## Screening crystals that contain indium for a target longitudinal speed of sound

Calculations with LAK in VASP were made, one candidate at a time, to find which of 9 crystals that contain indium reached a longitudinal speed of sound of 8.619 km/s, within 0.100 km/s.

For each candidate, the volume per atom from earlier calculations is collected in the table below.

```json
[
  {"candidate": "Al2InAsP2 (P3m1)", "volume per atom (Å³)": 23.552},
  {"candidate": "InAs (zinc blende)", "volume per atom (Å³)": 29.990},
  {"candidate": "InN (rock salt)", "volume per atom (Å³)": 13.039},
  {"candidate": "InP (zinc blende)", "volume per atom (Å³)": 26.688},
  {"candidate": "Sc3InN4 (Pm-3m)", "volume per atom (Å³)": 12.034},
  {"candidate": "ScIn3N4 (Pm-3m)", "volume per atom (Å³)": 12.719},
  {"candidate": "ScInN2 (P4/mmm)", "volume per atom (Å³)": 12.354},
  {"candidate": "InP (wurtzite)", "volume per atom (Å³)": 26.732},
  {"candidate": "AlInAs2 (P-4m2)", "volume per atom (Å³)": 26.513}
]
```

Among crystals that contain indium, earlier results had shown that a larger volume per atom was mostly accompanied by a lower longitudinal speed of sound. I used this to choose the next candidate.

For the first candidate, InP (zinc blende), the calculation gave a longitudinal speed of sound of 5.062 km/s.

The result was too low. A candidate with a smaller volume per atom was therefore chosen, Sc3InN4 at 12.034 Å³, and it gave 8.588 km/s.

This was the crystal that had been sought, and the search ended there.